Which of 13 crystals of four elements has a minimum direct gap of 2.314 eV, within 0.100 eV? We calculate the minimum direct gap with LDA in GPAW, one candidate at a time. All calculations start from structures relaxed beforehand with PBEsol.

Each candidate comes with a known mean atomic mass, shown in this table.

```
candidate	structure	mean atomic mass (u)
ScNbPb2O6	Pmm2	64.83
NaMgBO3	C2/c	17.68
ZnBeHgTe3	P3m1	109.63
MgZn2Pb3Te6	P3m1	128.52
SiGe2SnO8	Cmmm	35.00
LaLuAl2O6	I-42m	46.38
Al2In2SeS3	Pm	57.34
HfTiPb2O6	Fm-3m	73.68
Rb2Ge2Br3Cl3	P-4m2	66.23
ScGaIn2N4	Cm	50.04
MgZnHg2Te4	Pmm2	125.16
Sr2ZnWO6	P2_1/c	52.05
Hf2GeSnO8	P2/m	56.36
```

To choose the next candidate, we use a trend seen in earlier results for crystals of four elements: those with a higher mean atomic mass mostly have a smaller minimum direct gap.

We start with MgZnHg2Te4. Its minimum direct gap is 0.146 eV. The result is below the target. We therefore pick a crystal with a lower mean atomic mass, ScNbPb2O6 (64.83 u), and get 2.300 eV. That meets the target of 2.314 eV within the tolerance, so this is the crystal we wanted.